The search here runs through 16 aluminium-doped crystals, looking for a maximum gap near the Fermi level of 1.6 eV within 0.1 eV. Each candidate is calculated in turn with LDA, using CP2K. For every candidate, the distance to the site's neighbours is known from previous calculations:

```json
[
  {"candidate": "CdZnS2", "crystal structure": "P-4m2", "defect": "Al-doped, cell of 32 atoms", "mean distance to neighbours (Å)": 2.28},
  {"candidate": "CdH2O2", "crystal structure": "P-3m1", "defect": "Al-doped, +1% biaxial strain in the (0001) plane, cell of 30 atoms", "mean distance to neighbours (Å)": 1.96},
  {"candidate": "ZnSnO3", "crystal structure": "R3c", "defect": "Al-doped, cell of 40 atoms", "mean distance to neighbours (Å)": 1.95},
  {"candidate": "MgHgS2", "crystal structure": "R3m", "defect": "Al-doped, +1.5% biaxial strain in the (0001) plane, cell of 28 atoms", "mean distance to neighbours (Å)": 2.27},
  {"candidate": "Si7Ge6C", "crystal structure": "R3", "defect": "Al-doped, cell of 28 atoms", "mean distance to neighbours (Å)": 2.40},
  {"candidate": "SiPbC2", "crystal structure": "P3m1", "defect": "Al-doped, cell of 48 atoms", "mean distance to neighbours (Å)": 2.06},
  {"candidate": "Mg3Zn5S8", "crystal structure": "Pm", "defect": "Al-doped, cell of 32 atoms", "mean distance to neighbours (Å)": 2.30},
  {"candidate": "SnC7", "crystal structure": "P-43m", "defect": "Al-doped, cell of 32 atoms", "mean distance to neighbours (Å)": 1.81},
  {"candidate": "SiGe6", "crystal structure": "Cm", "defect": "Al-doped, cell of 28 atoms", "mean distance to neighbours (Å)": 2.43},
  {"candidate": "SiH", "crystal structure": "P-3m1", "defect": "Al-doped, cell of 36 atoms", "mean distance to neighbours (Å)": 1.58},
  {"candidate": "SiCO4", "crystal structure": "C222_1", "defect": "Al-doped, cell of 24 atoms", "mean distance to neighbours (Å)": 1.72},
  {"candidate": "MgCdS2", "crystal structure": "R-3m", "defect": "Al-doped, cell of 28 atoms", "mean distance to neighbours (Å)": 2.49},
  {"candidate": "ZrNiSn", "crystal structure": "I-4m2", "defect": "Al-doped, −1% biaxial strain in the (001) plane, cell of 24 atoms", "mean distance to neighbours (Å)": 2.55},
  {"candidate": "GaN", "crystal structure": "Cmc2_1", "defect": "Al-doped, +1.2% biaxial strain in the (11-20) plane, cell of 32 atoms", "mean distance to neighbours (Å)": 1.89},
  {"candidate": "SnPb3S4", "crystal structure": "Cmmm", "defect": "Al-doped, cell of 32 atoms", "mean distance to neighbours (Å)": 2.57},
  {"candidate": "SiSe2", "crystal structure": "Ibam", "defect": "Al-doped, cell of 36 atoms", "mean distance to neighbours (Å)": 2.38}
]
```

A useful pattern holds for aluminium-doped crystals in earlier results: a larger distance to the site's neighbours mostly comes with a smaller maximum gap near the Fermi level.

The first candidate is Al-doped CdZnS2, and its maximum gap near the Fermi level comes out as 1.3 eV.

Since the value is below the target, Al-doped MgHgS2 follows, its distance to the site's neighbours of 2.27 Å being smaller. It returns 0.7 eV.

That result for Al-doped MgHgS2 does not fit the rule of thumb, showing that more than distance to the site's neighbours is at play. More candidates remain to be tried. To bring the value up, a crystal with a smaller distance to the site's neighbours is chosen: Al-doped CdH2O2, at 1.96 Å. It gives 1.0 eV.

To bring the value up, a crystal with a smaller distance to the site's neighbours is chosen: Al-doped SnC7, at 1.81 Å. It gives 1.8 eV.

A linear estimate aims at a distance to the site's neighbours of about 1.85 Å, and Al-doped GaN, at 1.89 Å, is the nearest candidate remaining. It gives 1.9 eV.

The rule of thumb fails for Al-doped GaN, whose result moves away from the target. Something besides distance to the site's neighbours matters, so more candidates follow. Since the value is above the target, Al-doped ZnSnO3 follows, its distance to the site's neighbours of 1.95 Å being larger. It returns 1.6 eV.

That matches the target of 1.6 eV, so this crystal is the one sought.